Here we search 13 crystals of space group I4/mmm for one whose bulk modulus comes to 229.46 GPa within 10.00 GPa. Calculations with PET-OMAD-S in UPET are run for one candidate at a time.

Earlier calculations already give the volume per atom of each candidate, as listed in the following table.

| candidate | volume per atom (Å³) |
|---|---|
| ZnPb3Se2S2 | 24.9 |
| TiIr3 | 14.1 |
| Ca2Sb | 30.4 |
| CaNi2As2 | 16.1 |
| La3TeS2 | 27.4 |
| Ta3W2C5 | 10.7 |
| TaMo2 | 16.0 |
| YAlIn2N4 | 12.1 |
| CaPd2Si2 | 17.0 |
| Sc4InN5 | 11.4 |
| Te5Se3 | 27.4 |
| CaRh2P2 | 15.3 |
| ZrTi2C3 | 11.0 |

Earlier results for crystals of space group I4/mmm show that those with a larger volume per atom mostly have a lower bulk modulus. We used this to guide our choice of candidates. The calculation for Sc4InN5, the first candidate, gives 195.41 GPa. The result is below the target. Following the rule of thumb, we turn to a smaller volume per atom and try Ta3W2C5 (10.7 Å³), which gives 326.72 GPa. We need to bring the value down, so the next crystal should have a larger volume per atom. We pick ZrTi2C3 (11.0 Å³) and get 236.18 GPa. This is the crystal we were looking for, so the search ends here after three runs.